Which biaxial strain in the (010) plane gives Ta2W3N5 (Cm) a volume per atom of 10.70 Å³, within 0.03 Å³? To find out, we calculate the volume per atom with r2SCAN in VASP at several settings. The choice is restricted to -1.5, 0, +1.5 and +3 %, since these are the only settings at which a run can be made.

Our first calculation is made at 0 %. It gives 10.47 Å³.

So far the value is too low. Physics gives a clear hint here: stretching a crystal usually gives it more volume. Following that hint, we move to +3 % and obtain 10.92 Å³.

The last two points, joined by a straight line, reach the target at about +1.5 %. At +1.5 %, the nearest setting, the result is 10.69 Å³.

This is within the tolerance, and the search ends here after three runs.